## Matching a chosen ionisation energy within films that contain germanium

Aim: among 11 films that contain germanium, find one with an ionisation energy of 4.882 eV, within 0.050 eV. Candidates are calculated one by one with PBEsol in Quantum ESPRESSO 7.5. The band gap of every candidate is already known from earlier calculations. The values are these.

| candidate | crystal structure | film | band gap (eV) |
|---|---|---|---|
| MgGeN2(010) | Pna2_1 | 13.2 Å | 2.233 |
| Si3Ge(100) | Pmn2_1 | 11.6 Å, H-capped | 0.852 |
| Ag2GeS3(100) | Cmc2_1 | 17.5 Å | 0.870 |
| Na2ZnGeO4(110) | C222_1 | 10.9 Å | 2.676 |
| SiGeO4(001) | P-42_1m | 11.1 Å | 0.988 |
| Si3Ge2C(100) | I-4m2 | 3.7 Å, H-capped | 0.965 |
| Si5Ge(010) | Imm2 | 11.6 Å, H-capped | 0.841 |
| GeSnSeS(11-20) | R3m | 4.0 Å | 1.088 |
| SiGe(001) | Pmma | 22.2 Å, H-capped | 0.591 |
| SiGe3Sn2(11-20) | P3m1 | 4.2 Å, H-capped | 1.691 |
| Ge2Sn(100) | C2/m | 12.6 Å, H-capped | 0.161 |

For films that contain germanium, earlier results link a larger band gap with a higher ionisation energy in most cases. That trend steers the choice of candidate. The search starts with Na2ZnGeO4(110), whose ionisation energy comes out at 5.496 eV. Too high. The next candidate should have a smaller band gap, so SiGe3Sn2(11-20) (1.691 eV) is tried. It gives 4.925 eV. This crystal is the one sought. The search is complete after two runs.